We seek the pressure at which MoN2 (P6_3/mmc) attains a minimum direct gap of 1.400 eV to within 0.008 eV, determining it through r2SCAN calculations in VASP. Because runs can be performed only at 0, 5, 10, 15 and 20 GPa, the discussion that follows is confined to these settings.

The opening run is made at 0 GPa and returns 1.311 eV.

A value that is too low at the very end of the range leaves only the settings on one side to be tried, and the search accordingly moved to 10 GPa, where the result was 1.395 eV. This lies within the tolerance, and the search ended there.